The question is which of 9 films with (10-10) faces has a net spin moment per atom of 0.84 μB, within 0.06 μB. I calculate the net spin moment per atom with PBEsol in Quantum ESPRESSO, one candidate at a time. Here is the mean nearest-neighbour distance for each candidate, as known from earlier calculations.

```
candidate        crystal structure                     film  mean nearest-neighbour distance (Å)
FeNi(10-10)                   R-3m                    5.0 Å                               2.4139
CrPdSiSb(10-10)                  –   7 Å, Si at the surface                               2.5154
MnSe(10-10)              NiAs type                   13.1 Å                               2.5831
BaMoS3(10-10)             P6_3/mmc                   17.3 Å                               2.5796
MnFeTe2(10-10)               P-3m1                    3.5 Å                               2.6236
CrTe(10-10)                      –  10 Å, Te at the surface                               2.7717
Be2Fe(10-10)              P6_3/mmc                    3.6 Å                               2.1262
NiCu(10-10)                   R-3m                    5.0 Å                               2.4044
CoCu(10-10)              NiAs type                    6.4 Å                               2.3994
```

For films with (10-10) faces, earlier results show the mean nearest-neighbour distance and the net spin moment per atom mostly rising together. I use this to pick the next candidate.

1. My first calculation is for FeNi(10-10) and gives 1.80 μB.
2. The value is too high. Next is Be2Fe(10-10), with a smaller mean nearest-neighbour distance of 2.1262 Å, and it gives 0.74 μB.
3. Since the result lies below the target, I pick CoCu(10-10), whose mean nearest-neighbour distance is larger at 2.3994 Å. It gives 0.83 μB.

This lies within the tolerance, so the search ends with this crystal after three runs.